Search over strain along [001] under uniaxial stress for a prescribed minimum direct gap of PbS (rock salt)

To identify the strain along [001] under uniaxial stress giving a minimum direct gap of 0.15 eV (tolerance 0.01 eV) for PbS (rock salt), we performed PBEsol calculations in Quantum ESPRESSO at several settings. Runs are available at -1.2, 0, +1.2 and +2.4 % and at no other settings.

At 0 %, the calculated value is 0.19 eV.

The value exceeds the target. To establish the direction of change, we ran a second calculation at +1.2 %, which yields 0.23 eV.

A straight line through the last two runs reaches the target at about −1.2 %. The nearest available setting is −1.2 %, which gives 0.15 eV.

With the target of 0.15 eV now matched within the tolerance, the search ends after three runs.